The question in this part is which of 9 crystals that contain scandium has a formation energy of −2.11 eV/atom, within 0.07 eV/atom, where the formation energy is calculated for one candidate at a time with PBE in CP2K. Since the mean atomic mass is already available for every candidate, it is given in the following table.

<table>
<tr><th>candidate</th><th>structure</th><th>mean atomic mass (u)</th></tr>
<tr><td>Sc3InC</td><td>Pm-3m</td><td>52</td></tr>
<tr><td>Sc2O3</td><td>C2/m</td><td>28</td></tr>
<tr><td>Lu2Sc2AsP3</td><td>I4/mmm</td><td>76</td></tr>
<tr><td>Sc2Zr3Al3</td><td>Amm2</td><td>56</td></tr>
<tr><td>Sc2ZnSnO6</td><td>P-6m2</td><td>37</td></tr>
<tr><td>Sc10Si3Ge3</td><td>P-62m</td><td>47</td></tr>
<tr><td>ScHg2SbO6</td><td>Fm-3m</td><td>66</td></tr>
<tr><td>ScRuBi2O6</td><td>R3</td><td>66</td></tr>
<tr><td>ScNbGe2</td><td>Pmn2_1</td><td>71</td></tr>
</table>

Earlier results for crystals that contain scandium show that those with a higher mean atomic mass mostly also have a higher formation energy, and this trend was used to guide the choice of candidates. The first calculation was done for Sc2Zr3Al3, and the result is −0.17 eV/atom. Because the last result is too high, Sc2O3 was taken next, as its mean atomic mass of 28 u is lower, and the calculation gives −3.43 eV/atom. The last two results give a straight line that reaches the target at a mean atomic mass of roughly 39 u, and Sc2ZnSnO6, whose mean atomic mass of 37 u is nearest among those left, gives −2.28 eV/atom. Because the last result is too low, Sc10Si3Ge3 was taken next, as its mean atomic mass of 47 u is higher, and the calculation gives −0.81 eV/atom. Because none of the untried candidates has a mean atomic mass between 37 u and 47 u, which is where the results and the search rule place the wanted crystal, we stopped after four runs. The closest value belonged to Sc2ZnSnO6, namely −2.28 eV/atom.